I searched for the biaxial strain in the (001) plane at which the Drude plasma energy of Rh (fcc) is 10.176 eV, give or take 0.006 eV, using PBEsol in SIESTA. Runs are possible at -1.5, -0.75, 0, +0.75 and +1.5 % and at no setting in between.

The first run, at -1.5 %, gave 10.358 eV.
After the first result came back too high at an end of the range, the search could only go one way. -0.75 % was next in line and returned 10.287 eV.
From a linear estimate through the last two runs, the target should be at about +0.42 %. At +0.75 %, the nearest available setting, the result was 10.178 eV.
This lands close enough to the target of 10.176 eV, and the search ended after three runs.